### The maximum gap near the Fermi level of point defects in crystals that contain gallium and the choice of a crystal

The question is which of 9 point defects in crystals that contain gallium has a maximum gap near the Fermi level of 0.99 eV, within 0.08 eV. The maximum gap near the Fermi level is calculated with r2SCAN in VASP, one candidate at a time.

Earlier calculations give the distance to the site's neighbours of each candidate, as listed in the table below.

| candidate | crystal structure | defect | mean distance to neighbours (Å) |
|---|---|---|---|
| KGaF4 | I-4m2 | Zn-doped, cell of 30 atoms | 1.827 |
| Ga2CdSe4 | I-4 | Hg-doped, cell of 35 atoms | 2.657 |
| GaAs | zinc blende | B-doped, cell of 32 atoms | 2.158 |
| GaCuSe2 | I-42d | 25% Mg | 2.568 |
| Ga6As5P | P3m1 | Zn-doped, cell of 36 atoms | 2.416 |
| GaAl3N4 | Pm | O-doped, cell of 32 atoms | 1.980 |
| Ga2O3 | R-3c | 25% Zr | 2.146 |
| GaInO3 | P6_3/mmc | 16.7% Ge | 1.883 |
| AlGa3In2N6 | P3m1 | C-doped, cell of 36 atoms | 1.984 |

Since earlier results for point defects in crystals that contain gallium mostly pair a larger distance to the site's neighbours with a smaller maximum gap near the Fermi level, the search is steered accordingly.

1. The search starts with GaCuSe2 with 25% Mg, which gives 0.44 eV.
2. The result is too low, which points to a smaller distance to the site's neighbours. The next candidate is therefore B-doped GaAs, with a distance to the site's neighbours of 2.158 Å, and it gives 1.01 eV.

This is the crystal in question, and no further candidates need be examined.